The task: among 13 films with (10-10) faces, find one with a surface energy of 0.43 J/m², within 0.09 J/m². Each candidate takes a MACE-MPA-0 calculation in MACE, run one after another. Each candidate's mean nearest-neighbour distance is known from earlier calculations and is shown below.

```
candidate          crystal structure    film  mean nearest-neighbour distance (Å)
NaNbS2(10-10)               P6_3/mmc  11.8 Å                                 2.56
MgAl(10-10)                     R-3m   5.3 Å                                 2.85
Mg10CdPb(10-10)                P-62m  14.3 Å                                 3.12
Ti2O(10-10)                CdI2 type  12.9 Å                                 2.11
NbN(10-10)                 NiAs type   7.7 Å                                 2.17
InSb(10-10)                 wurtzite   8.1 Å                                 2.82
MoN(10-10)                  P6_3/mmc   7.4 Å                                 2.12
HfTi2N3(10-10)                 P-3m1   8.0 Å                                 2.04
InAs(10-10)                 wurtzite   7.6 Å                                 2.64
Ti3Al2Mo(10-10)                P-3m1  11.6 Å                                 2.67
TiCoSi(10-10)                  P-62m  10.4 Å                                 2.41
TiTl2As2S6(10-10)                P-3  17.2 Å                                 2.41
Pb6Te5Se(10-10)                P-3m1   3.9 Å                                 2.97
```

We can use a trend from earlier results: in films with (10-10) faces, a larger mean nearest-neighbour distance usually comes with a lower surface energy.

We start with MoN(10-10). Its surface energy comes out as 1.71 J/m². That is too high, so the next crystal should have a larger mean nearest-neighbour distance: InAs(10-10), with 2.64 Å. It gives 0.42 J/m². This crystal meets the target within the tolerance, and the search ends after two runs.